# The biaxial strain in the (0001) plane at which WSeS (P-6m2) reaches a target minimum direct gap

The aim was to find the biaxial strain in the (0001) plane that brings the minimum direct gap of WSeS (P-6m2) to 1.04 eV, within 0.03 eV. The calculations used SCAN in GPAW. Before these calculations, the structures were relaxed with PBE+D3(BJ), which is a different method. The accessible settings are restricted to -3, -2, -1 and 0 %.

The initial run at 0 % resulted in 0.95 eV.

The search began at an extreme setting. That run gave a value below the target. All remaining candidates therefore lie on one side. The next run, at -1 %, gives 1.10 eV. No available setting meets the tolerance. The results for -1 % and 0 %, two adjacent settings, lie on either side of 1.04 eV. The better of these is -1 %, giving 1.10 eV. Interpolating linearly between them, the target would be reached at about -0.6 %.